The question was which of 10 crystals that contain barium has an elastic constant C12 of 32.0 GPa, within 3.0 GPa. The elastic constant C12 had to be calculated with SevenNet-l3i5 in SevenNet for one candidate at a time.

The following table gives the formation energy of the candidates, taken from earlier calculations.

| candidate | structure | formation energy (eV/atom) |
|---|---|---|
| Ba2SrHf3O9 | P-3m1 | -3.375 |
| Ba3Zr2HfO9 | P-3m1 | -3.283 |
| Ba2NbRuO6 | Fm-3m | -2.342 |
| Ba2ScHfO6 | Fm-3m | -3.104 |
| Ba2CuSe3 | P-6 | -1.144 |
| Ba2HfPbO6 | I4/m | -2.545 |
| BaSrZr2O6 | Fm-3m | -3.208 |
| Ba3ZnP2O | P4/mmm | -1.289 |
| Ba2CuO2F | R-3m | -2.391 |
| BaSrIN | R3m | -1.122 |

Earlier results for crystals that contain barium show that those with a higher formation energy mostly have a lower elastic constant C12. I used this to guide the choice of candidates.

The first candidate was BaSrZr2O6, for which the elastic constant C12 came out as 75.7 GPa. The result being too high, the next candidate was Ba2NbRuO6, which has a higher formation energy (-2.342 eV/atom). It gave 110.0 GPa. This went against the rule of thumb: with Ba2NbRuO6, the value moved further from the target. Evidently the formation energy is not the only factor, and I continued. As the value was too high, I moved to BaSrIN, whose formation energy of -1.122 eV/atom is higher. It gave 28.3 GPa. On a straight line through the two latest results, the target corresponds to a formation energy of about -1.177 eV/atom. Among the remaining crystals, Ba2CuSe3 is closest at -1.144 eV/atom. It gave 31.4 GPa. This is the crystal I was looking for, so the search ends here.